Searching crystals of three elements for a wanted formation energy

We search 10 crystals of three elements for a formation energy of −1.02 eV/atom, within 0.10 eV/atom. Each candidate needs its own calculation. These use MACE-MPA-0 in MACE.

Previous calculations provide the volume per atom for all candidates. They are listed in the following table.

\begin{tabular}{lr}
\hline
candidate & volume per atom (Å³) \\
\hline
GaFe2Si (P-6m2) & 14.0 \\
ScPdSi (P-62m) & 16.6 \\
LaAu2Ge2 (I4/mmm) & 21.4 \\
HfSnO4 (Cm) & 14.6 \\
InHO2 (Pmn2\_1) & 10.4 \\
Lu2Si3O9 (P6\_3/mcm) & 13.0 \\
HfTaSi2 (Pmmm) & 16.6 \\
TaInO4 (P-4m2) & 11.6 \\
GaTl3S4 (I422) & 26.0 \\
Ta2VN3 (P3) & 10.7 \\
\hline
\end{tabular}

For crystals of three elements, earlier results link two properties. A larger volume per atom mostly comes with a higher formation energy. We pick candidates with this in mind.

The first candidate is HfSnO4. Its formation energy comes out as −2.67 eV/atom. Too low. We move to a larger volume per atom and choose LaAu2Ge2 (21.4 Å³). The result is −0.60 eV/atom. This is too high. So we pick a crystal with a smaller volume per atom: ScPdSi, with 16.6 Å³. It gives −0.98 eV/atom. ScPdSi gives −0.98 eV/atom, which is within the tolerance. The search is complete after three runs.